**Finding a crystal with a chosen electron affinity among films with (11-20) faces that contain arsenic**

Problem: among 9 films with (11-20) faces that contain arsenic, find one with an electron affinity within 0.040 eV of 3.880 eV. Method: PBEsol, in CP2K, calculating one candidate after another. For each candidate, the band gap is available from earlier calculations, as listed here.

```
candidate           crystal structure                    film  band gap (eV)
GaInAsP(11-20)                      –  8 Å, As at the surface          1.378
AlB2AsP2(11-20)                  P3m1                   6.7 Å          0.251
AlAs(11-20)                  wurtzite                   6.1 Å          0.928
GaIn2SbAs2(11-20)                P3m1                   6.5 Å          0.245
Al2GaAs2P(11-20)                 P3m1                   4.0 Å          1.828
In2SbAs(11-20)                   P3m1                   4.4 Å          1.473
AlInSbAs(11-20)                   R3m                   8.6 Å          0.833
Al2Ga2InAs5(11-20)                R3m                   6.1 Å          0.195
In2B2AsP3(11-20)                    –  7 Å, As at the surface          0.541
```

For films with (11-20) faces that contain arsenic, earlier results suggest that the electron affinity tends to be smaller when the band gap is larger. We let this guide the search.

The first candidate is AlAs(11-20), and its electron affinity comes out as 4.399 eV.

This is too high, so we turn to a crystal with a larger band gap: In2SbAs(11-20), with 1.473 eV. It gives 3.675 eV.

The linear estimate from the last two results is a band gap of about 1.319 eV. We take GaInAsP(11-20), whose band gap of 1.378 eV is nearest, and obtain 3.833 eV.

Let us take stock. The rule behind the search, applied to the results we have, says the wanted crystal should have a band gap from 0.928 eV to 1.378 eV. Checking the untried candidates shows that none has a value there. The search therefore finishes without a match, and the closest result is still GaInAsP(11-20)'s, at 3.833 eV.